Here is a search problem. For Be (hcp), at which pressure does the lattice parameter c come to 3.5083 Å within 0.0030 Å? The runs use MACE-MPA-0 in MACE. Only the settings 0, 2.5, 5 and 10 GPa are open to us, so we work with these.

Our first try is at 0 GPa, and it comes out at 3.5381 Å.
The current value is too high, and pressure usually shortens the lattice parameters. Both together point to 2.5 GPa as the next setting. Running it gives 3.5224 Å.
The last two runs define a straight line that meets the target at around 4.7 GPa. At 5 GPa, the closest setting, we get 3.5074 Å.
This meets the target of 3.5083 Å within the tolerance, which took three runs in all.